## Finding the biaxial strain in the (0001) plane at which ZnSiN2 (R-3m) reaches a target band gap

The question is at what biaxial strain in the (0001) plane the band gap of ZnSiN2 (R-3m) equals 2.266 eV, give or take 0.020 eV. Each run is a PBE calculation in VASP. Only a fixed set of settings can be run here: -3, -2, -1 and 0 %.

Run one is at -3 % and yields 2.531 eV. Too high on the first run, at the edge of the range. Only one direction is left to search. With -1 %, the result is 2.279 eV. That is within the tolerance, so the search stops here.